**Searching among crystals of space group Pmma that contain oxygen for a target volume per atom**

Out of 10 crystals of space group Pmma that contain oxygen, we wanted the one whose volume per atom is 13.684 Å³, give or take 0.100 Å³. Each candidate was calculated in turn with PBEsol, using the unnamed plane-wave code. The mean atomic mass of every candidate was known beforehand. Here it is:

| candidate | mean atomic mass (u) |
|---|---|
| ZrTiO4 | 34 |
| LaTiNO2 | 47 |
| LaZrNO2 | 55 |
| YTaO4 | 56 |
| WTeO6 | 51 |
| HfTiO4 | 48 |
| LaHfNO2 | 73 |
| LuYAl2O6 | 41 |
| SrCaGe2O6 | 37 |
| WMoO6 | 47 |

Earlier results for crystals of space group Pmma that contain oxygen show that those with a higher mean atomic mass mostly have a larger volume per atom. That gives a sensible way to choose which candidate to try. For the first run I took LuYAl2O6, and the result is 9.992 Å³. This is less than the target, which points toward a higher mean atomic mass. YTaO4, with 56 u, gives 21.893 Å³. This is more than the target, which points toward a lower mean atomic mass. LaTiNO2, with 47 u, gives 12.057 Å³. From a linear estimate based on the last two results, a mean atomic mass of about 48 u is needed. Among the remaining crystals HfTiO4, at 48 u, is nearest to that. It gives 12.616 Å³. That is too low, so the next candidate should have a higher mean atomic mass: WTeO6, with a mean atomic mass of 51 u. It gives 13.598 Å³. With 13.598 Å³, WTeO6 is close enough to 13.684 Å³. That makes five runs altogether.